To find the strain along [0001] under uniaxial stress that gives V2AlC (P6_3/mmc) a volume per atom of 12.144 Å³ (within 0.010 Å³), I ran UPET 0.3.1 with PET-OMat-S at several settings. We can only run it at 0, +1, +2 and +3 %.

First I tried 0 %. The result was 12.013 Å³. So far the value is too low. Since stretching a crystal usually gives it more volume, the next setting should be +2 %. It gives 12.149 Å³. This lies within the tolerance of the target. The search took two runs. Interpolating between runs, exactly 12.144 Å³ would be reached at about +1.93 %.